Crystals that contain cobalt and the search for a wanted net spin moment per atom

Among 13 crystals that contain cobalt, we seek a net spin moment per atom of 0.316 μB, allowing a deviation of 0.070 μB. Calculations with PBE in Quantum ESPRESSO proceed one candidate at a time. Before these calculations, we relax the crystal structures with PBEsol. Previous calculations provide the density of states near the Fermi level of all candidates, and the following table summarizes them.

| candidate | structure | DOS within 0.2 eV of the Fermi level (states/eV per atom) |
|---|---|---|
| CoCuPt | P3m1 | 0.90 |
| CoRh | WC type | 1.07 |
| CoRu2Mo | P-6m2 | 1.08 |
| Fe2CoPd | Cmcm | 0.71 |
| FeCo2 | CdI2 type | 0.98 |
| FeCo6Pt | P4/mmm | 1.09 |
| Fe2CoNi | P2/m | 0.90 |
| Ba2CoWO6 | Fm-3m | 0.47 |
| TiAlCoIr | Pmmm | 0.49 |
| CoAg | P3m1 | 0.55 |
| Co3Cu | I4/mmm | 1.22 |
| InCo3BiS2 | R-3m | 0.47 |
| CoRh | CsCl type | 1.42 |

Earlier calculations on crystals that contain cobalt reveal a trend: the crystals with a higher density of states near the Fermi level mostly show a larger net spin moment per atom as well. The search follows this trend. The first candidate is CoRh (WC type), and its net spin moment per atom comes out as 1.229 μB. Too high a value calls for a lower density of states near the Fermi level. With 0.71 states/eV per atom, Fe2CoPd fits, and its calculation yields 1.852 μB. Here Fe2CoPd departs from the expected trend and moves away from the target, so more than the density of states near the Fermi level matters. The search continues. Since the result exceeds the target, the next candidate has a lower density of states near the Fermi level. We take Ba2CoWO6 (0.47 states/eV per atom) and find 0.300 μB. This crystal matches the target 0.316 μB and ends the search after three runs.